CrTe (NiAs type): finding the biaxial strain in the (11-20) plane that gives a chosen in-plane stress

This section determines the biaxial strain in the (11-20) plane at which CrTe (NiAs type) attains an in-plane stress of 1.2 GPa, with a tolerance of 0.2 GPa. All runs use LDA in CP2K. Calculations can be run only at the settings -2.4, -1.2, +1.2 and +2.4 %.

The search starts at -2.4 %, where the value is -2.4 GPa. The current value is too low. Since more stretching needs more tensile stress, the setting should move accordingly. The next run uses +1.2 %. Its value is 1.1 GPa. This value is close enough to the target of 1.2 GPa. No further run is needed.